At which strain along [0001] under uniaxial stress does the volume per atom of Cd4HgS5 (P3m1) equal 24.80 Å³, within 0.01 Å³? Calculations with PET-OMAD-S in UPET 0.3.1 settle it. The search is limited to -1.6, -0.8, 0, +0.8 and +1.6 %. Runs cannot be made at any other setting.

A first calculation at 0 % gives 24.86 Å³. So far the result is too high. Since stretching a crystal usually gives it more volume, the search moves to -0.8 %. That run gives 24.80 Å³. This is within the tolerance. The search ends.